Screening crystals of space group P6/mmm by density

Which of 11 crystals of space group P6/mmm has a density of 3.57 g/cm³, within 0.20 g/cm³? Density is calculated one candidate at a time with PBE in the unnamed plane-wave code. Candidates and their known mean atomic mass:

| candidate | mean atomic mass (u) |
|---|---|
| Zn2SnN3 | 48.6 |
| WSi5 | 54.0 |
| Y2SiO | 55.5 |
| AlO2 | 19.7 |
| Na3B | 19.9 |
| Sr3Ta2O | 106.8 |
| AlIn2As2P | 72.9 |
| ZrSi2 | 49.1 |
| Nb5O | 80.1 |
| Ta3B2N | 96.4 |
| ScAl4 | 30.6 |

In earlier results for crystals of space group P6/mmm, the density is mostly higher when the mean atomic mass is higher. This is used to pick candidates. The first candidate, ScAl4, gives 2.45 g/cm³. The result is too low, so Zn2SnN3 follows, its mean atomic mass higher at 48.6 u. Result 3.58 g/cm³. It is within tolerance, so this is the crystal sought.